### Locating the biaxial strain in the (0001) plane at which Ga8Se7S (P3m1) reached the desired effective electron mass

In this section, the biaxial strain in the (0001) plane was sought at which the effective electron mass of Ga8Se7S (P3m1) reached 0.53 mₑ to within 0.01 mₑ. The runs were made with PBE+D3(BJ) in VASP 6.6.1. Calculations could be performed at -3.6, -2.4, -1.2 and 0 %, and at these settings alone.

The value obtained in the first run, at 0 %, was 0.13 mₑ. The opening run sat at the limit of the available settings and fell short of the target. With every remaining setting lying on one side, -1.2 % followed and gave 0.14 mₑ.

Since the last step had moved toward the target without reaching it, the search went on to -2.4 %. This gave 0.51 mₑ. The previous step had fallen short of the target while going in the right direction, so -3.6 % was taken next. It gave 0.53 mₑ. It fell within the tolerance, so the search stopped at this point.